Sought is a crystal among 13 films that contain tellurium whose surface energy lies within 0.02 J/m² of 0.81 J/m². Calculations use Stillinger-Weber in LAMMPS, one candidate after another. Given data: the mean nearest-neighbour distance of every candidate, taken from earlier calculations.

| candidate | crystal structure | film | mean nearest-neighbour distance (Å) |
|---|---|---|---|
| Cd4HgTe4Se(010) | Imm2 | 11.4 Å | 2.737 |
| Cd3Te2Se(010) | Imm2 | 13.8 Å | 2.689 |
| Zn6Te5Se(100) | C2 | 6.4 Å | 2.570 |
| HgTe(110) | zinc blende | 11.5 Å | 2.797 |
| Cd2TeSe(010) | Pmn2_1 | 8.9 Å | 2.668 |
| Zn5TeSe2S2(100) | I-4m2 | 8.1 Å | 2.424 |
| Zn2TeS(11-20) | R3m | 8.2 Å | 2.430 |
| ZnTe(110) | zinc blende | 10.9 Å | 2.642 |
| Hg3TeS2(11-20) | P3m1 | 6.6 Å | 2.581 |
| Zn4TeSeS2(010) | Cm | 10.1 Å | 2.410 |
| Cd5TeSe2S2(100) | Imm2 | 8.6 Å | 2.584 |
| ZnCdTeSe(11-20) | R3m | 6.3 Å | 2.564 |
| Hg2TeSe(11-20) | R3m | 11.2 Å | 2.675 |

Guide for the choice: in earlier results for films that contain tellurium, the surface energy is mostly lower where the mean nearest-neighbour distance is larger.

1. The search begins with Hg3TeS2(11-20), which gives 0.53 J/m².
2. Below the target: a smaller mean nearest-neighbour distance is needed, and Zn4TeSeS2(010), at 2.410 Å, gives 0.93 J/m².
3. A straight line through the last two results puts the target at a mean nearest-neighbour distance of about 2.461 Å. Of the crystals left, Zn2TeS(11-20) comes nearest (2.430 Å) and gives 0.80 J/m².

Here the crystal meets the target of 0.81 J/m², and no further candidates need checking.